Finding a target substitution energy in indium-doped crystals

Which of 14 indium-doped crystals has a substitution energy of 2.3 eV, within 0.1 eV? We calculate the substitution energy one candidate at a time with PBE in VASP 6.6.1. Earlier calculations give the change in volume per atom of each candidate. They are listed below.

```
candidate	crystal structure	defect	change in volume (%)
MoN	P6_3/mmc	In-doped, cell of 32 atoms	2.00
CdSnP2	R3m	In-doped, cell of 28 atoms	-0.48
NiSi2	fluorite	In-doped, cell of 24 atoms	2.97
Sr3CrN3	P6_3/m	In-doped, cell of 28 atoms	1.74
Si4Ge3C	P-43m	In-doped, cell of 32 atoms	1.97
SiC	I-4m2	In-doped, −1.2% biaxial strain in the (001) plane, cell of 32 atoms	1.97
PbTiO3	P4mm	In-doped, cell of 30 atoms	-0.29
SiPbC2	P-4m2	In-doped, cell of 32 atoms	3.21
Au4SnBi	R3	In-doped, cell of 24 atoms	-1.12
Cu2SnBi	P-6m2	In-doped, cell of 32 atoms	-0.11
Al2GaN3	Pm	In-doped, cell of 24 atoms	2.83
MgZnO2	Ama2	In-doped, cell of 32 atoms	2.66
LiPd3	Cu3Au type	In-doped, cell of 32 atoms	1.85
Si7Ge	Cm	In-doped, cell of 32 atoms	1.40
```

We use a trend from earlier results for indium-doped crystals: where the change in volume per atom is larger, the substitution energy is mostly higher. We calculate In-doped MgZnO2 first and get 1.1 eV. That falls short. A larger change in volume per atom should help, so we take In-doped SiPbC2 with 3.21 %. It yields 2.2 eV. This is the crystal we wanted. We stop here.